Which of 13 crystals that contain phosphorus has a band gap of 1.7 eV, within 0.1 eV? We calculate the band gap one candidate at a time with HSE06 in VASP 6.6.1. Before these calculations, the structures had been relaxed with PBEsol.

The mean atomic mass is already known for every candidate and is listed in the table below.

```
candidate             mean atomic mass (u)
Al3AsP2 (I-4m2)                       36.3
Al2SbP (Pmm2)                         51.7
Sr3BPO3 (P6_3/mmc)                    44.1
K4AgAuP2 (C2/m)                       65.4
PdP2 (C2/c)                           56.1
InP (WC type)                         72.9
Ga2AsP (R3m)                          61.3
Ga5AsP4 (I-4)                         54.7
Si2P2S (Cmc2_1)                       30.0
In3P2N (I-4m2)                        70.1
AlIn3SbP3 (Cm)                        73.3
TiCoP (half-Heusler)                  45.9
BPO4 (I-4)                            17.6
```

For crystals that contain phosphorus, earlier results indicate that the band gap is mostly smaller where the mean atomic mass is higher, and the search made use of this. The first calculation, for InP, yields 0.0 eV. Since the result lies below the target, we turn to a crystal with a lower mean atomic mass, namely Ga2AsP (61.3 u), which yields 1.9 eV. The straight line through the last two points reaches the target at a mean atomic mass near 62.5 u, and K4AgAuP2, whose mean atomic mass of 65.4 u is closest among those left, yields 1.7 eV. This crystal therefore meets the target of 1.7 eV, which completes the search after three runs.